## Locating a target effective electron mass within crystals of four elements

The effective electron mass of 12 crystals of four elements is computed candidate by candidate at the PBEsol level in Quantum ESPRESSO until a value of 0.517 mₑ within 0.070 mₑ is obtained.

For each candidate, the band gap obtained in earlier calculations is summarised in the table below.

| candidate | structure | band gap (eV) |
|---|---|---|
| Ba2WMoO8 | I-4 | 4.152 |
| TaPb2BiO6 | Amm2 | 1.451 |
| Ti3GeN4O2 | P1 | 2.241 |
| AlGa2In3P6 | Pm | 1.090 |
| YAl2InN4 | P-42m | 1.327 |
| ZrTi2SnO8 | I-4 | 2.361 |
| MgSiAsP | I2_12_12_1 | 1.083 |
| GaPbBO4 | Pnma | 3.138 |
| KAl2TlCl8 | Cmmm | 3.714 |
| Sr4ZrHf3O12 | P4/m | 4.030 |
| AlGaCu2O4 | P2/m | 1.435 |
| Zn4CdSe3S2 | I-4m2 | 1.184 |

Among crystals of four elements, a larger effective electron mass has mostly been found together with a larger band gap in earlier work. The selection is guided accordingly.

The first candidate, YAl2InN4, yields an effective electron mass of 0.223 mₑ.

The value falls short of the target, so a candidate with a larger band gap is chosen. For TaPb2BiO6 (1.451 eV), 0.522 mₑ is obtained.

The target of 0.517 mₑ is thus met by this crystal, and no further candidates were examined.